Which biaxial strain in the (110) plane gives BaZrO3 (cubic perovskite) a mean nearest-neighbour distance of 2.299 Å, within 0.001 Å? Runs with PBE in SIESTA 5.4.2 settle this. Only -1.6, -0.8, 0, +0.8 and +1.6 % may be used as settings for the runs.

Starting at −0.8 %, the calculation gives 2.282 Å. The current result is too low. Given that stretching a crystal usually moves its atoms apart, 0 % is the sensible next choice, and it yields 2.294 Å. Not far enough yet. Going on to +0.8 % gives 2.296 Å. A linear estimate from the last two runs puts the target near +2.00 %. We take the closest setting, +1.6 %, and obtain 2.299 Å. This falls within the tolerance, which ends the search.